The minimum optical phonon frequency as a criterion for choosing among crystals that contain chlorine

The task is to find a crystal with a minimum optical phonon frequency of 55.91 cm⁻¹, within 5.00 cm⁻¹, among 14 crystals that contain chlorine. Each candidate is calculated separately with rev-vdW-DF2 in VASP. The candidates and their known mean atomic masses appear in the table.

```
candidate        mean atomic mass (u)
Zn3CdCl8 (R-3m)                  49.3
Cr2Br3Cl3 (R3)                   56.3
MgCl2 (R-3m)                     31.7
LaTeCl (P6_3mc)                 100.7
FeCl2 (R-3m)                     42.2
BiSCl (P6_3mc)                   92.2
In2BrCl (Amm2)                   86.2
MnCl2 (R-3m)                     41.9
SiCl3 (C2/m)                     33.6
PdCl2 (C2/m)                     59.1
La2GeCl2 (R-3m)                  84.3
CdPb2Cl6 (P3m1)                  82.2
TlCl (Cmcm)                     119.9
ZnCl2 (R-3m)                     45.4
```

Among crystals that contain chlorine, a higher mean atomic mass has in earlier results mostly gone together with a lower minimum optical phonon frequency. The search draws on this tendency. Starting with Cr2Br3Cl3, we obtain 83.50 cm⁻¹. The result exceeds the target. We therefore turn to CdPb2Cl6, whose mean atomic mass of 82.2 u is higher. Its value is 19.74 cm⁻¹. Through the two latest results we draw a straight line, which meets the target near a mean atomic mass of 67.5 u. We take PdCl2, with 59.1 u, and obtain 52.53 cm⁻¹. This lies within the tolerance. This crystal is the one that was sought.